Dependence of the density of PdTe2 (CdI2 type) on pressure

The pressure is sought at which PdTe2 (CdI2 type) has a density of 8.7 g/cm³, with a tolerance of 0.1 g/cm³. Calculations with PET-MAD-S 1.6 in UPET 0.3.1 decide the question. Only the settings 0, 1.5, 3 and 6 GPa can be computed.

Run 1: at 3 GPa, result 8.4 g/cm³. Present result: too low. Relevant relation: pressure raises the density. Next setting: 6 GPa. Result at 6 GPa: 8.7 g/cm³. The deviation from 8.7 g/cm³ is within the tolerance. The search is complete after two runs.